The question is which pressure brings the density of CoPtSi2 (Pm) to 9.82 g/cm³, within 0.03 g/cm³. It is answered by PET-OMat-S calculations carried out with UPET. Runs are available at 0, 3, 6 and 12 GPa and at no intermediate or further settings.

The first calculation is done at 0 GPa and gives 9.53 g/cm³. So far the result is too low. From physics, pressure raises the density. Accordingly, 6 GPa was run next, and it gave 9.82 g/cm³. This is within the tolerance, so the search ends after two runs.